In this part I wanted to find out which of 15 crystals of three elements has a transverse speed of sound of 1.78 km/s, within 0.04 km/s. I calculated the transverse speed of sound for one candidate at a time with EAM in LAMMPS 22 Jul 2025. The table below lists the mean atomic mass of each candidate, which was already known.

| candidate | mean atomic mass (u) |
|---|---|
| AlCu7Ag8 (P3m1) | 83.4 |
| Fe2CoNi2 (Imm2) | 57.6 |
| Co3NiPd4 (R-3m) | 82.6 |
| AgAuPt (C2/c) | 166.6 |
| FeCo2Pd (P4/mmm) | 70.0 |
| Fe2CoPt (I4/mmm) | 91.4 |
| NiPt3W (Cm) | 165.6 |
| Ti7CoCu8 (Pmm2) | 56.4 |
| Fe4CoNi5 (P4/mmm) | 57.6 |
| Fe2CoPt (Pmmm) | 91.4 |
| FeCo2Ni (R-3m) | 58.1 |
| Co3NiPt (P3m1) | 86.1 |
| AlCoPt2 (R3m) | 119.0 |
| NiPd2Pt (Pmm2) | 116.7 |
| Ta4NiPt (I422) | 162.9 |

Earlier results for crystals of three elements show that those with a higher mean atomic mass mostly have a lower transverse speed of sound. I used this to guide my choice. I started with Fe2CoPt (I4/mmm), which gave 1.83 km/s. To bring the result down, I went to NiPd2Pt, which has a higher mean atomic mass (116.7 u). Its result was 2.04 km/s. Against my expectation, NiPd2Pt moved the result away from the target. So other things besides the mean atomic mass must play a role, and I carried on. Because the result was too high, I looked for a higher mean atomic mass and chose NiPt3W at 165.6 u. I got 1.56 km/s. The value was too low. I therefore picked Ta4NiPt, with a lower mean atomic mass of 162.9 u, and got 1.79 km/s. So this is the crystal I was searching for, and I stopped at this point.